Selecting from crystals that contain nitrogen by shear modulus

Among 13 crystals that contain nitrogen, one with a shear modulus of 164 GPa, within 7 GPa, is sought. Candidates are calculated one at a time with PET-MAD-S 1.6 in UPET 0.3.1.

For each candidate the formation energy is known from earlier calculations and appears in the following table.

\begin{tabular}{lrr}
\hline
candidate & structure & formation energy (eV/atom) \\
\hline
Zr2HfN3 & I4/mmm & -1.9618 \\
MgZn3C4N8 & R-3m & -0.3262 \\
In3AsPN & P3m1 & -0.1085 \\
Ta2Nb3N5 & Amm2 & -1.3671 \\
YSc4N5 & Immm & -2.1373 \\
AlIn5SbAs3N2 & P1 & -0.1943 \\
Ga2In2AsN3 & Pmm2 & -0.1462 \\
ScAl2GaN4 & P4mm & -1.2835 \\
InB3N4 & P-43m & -0.2974 \\
ZrHf2C2N & P3m1 & -1.4515 \\
NbN & WC type & -1.3673 \\
HfNb5N6 & R32 & -1.4466 \\
Nb4CN2 & I-4m2 & -0.9752 \\
\hline
\end{tabular}

In crystals that contain nitrogen, as earlier results show, the shear modulus mostly falls as the formation energy rises, being lower where the formation energy is higher, and the choice follows this.

Starting with In3AsPN, the result is 31 GPa. Since the result is too low, ZrHf2C2N is taken next, with its lower formation energy of -1.4515 eV/atom. It gives 164 GPa. With this value inside the tolerance, the search is complete after two runs.